Matching a target mean nearest-neighbour distance within crystals that contain chromium

Which of 15 crystals that contain chromium has a mean nearest-neighbour distance of 2.392 Å, within 0.040 Å? Runs with PBE in GPAW test one candidate at a time.

The candidates, with their known mean atomic mass:

| candidate | structure | mean atomic mass (u) |
|---|---|---|
| MnCrP | P4/nmm | 46.0 |
| Cr5Te8 | P-3m1 | 98.5 |
| CrSb | NiAs type | 86.9 |
| Sr2CrO4 | I4/mmm | 41.6 |
| CrFeTe2 | Imm2 | 90.8 |
| Cr2CuS4 | spinel | 42.3 |
| Cr2CuS4 | C2/m | 42.3 |
| Cr2HF | P-4m2 | 31.0 |
| CrAuS2 | R3m | 78.3 |
| VCrH | Cm | 34.6 |
| CrP | Pnma | 41.5 |
| TaCrC2 | P-6 | 64.2 |
| Cr3Ga2W3 | Pmm2 | 105.9 |
| K3NaCr2O8 | P-3m1 | 26.6 |
| NbCrCN | P3m1 | 42.7 |

Earlier results for crystals that contain chromium show a trend. Those with a higher mean atomic mass mostly have a larger mean nearest-neighbour distance. This guides the choice of candidates.

The search starts with VCrH. Result: 1.788 Å.

This is too low. The next choice is CrFeTe2, whose mean atomic mass is higher, at 90.8 u. It gives 2.673 Å.

A linear estimate places the target near a mean atomic mass of 73.0 u. The next candidate is CrAuS2 (78.3 u), the closest of those remaining, with a result of 2.380 Å.

This is the crystal we were looking for. No further candidate is needed.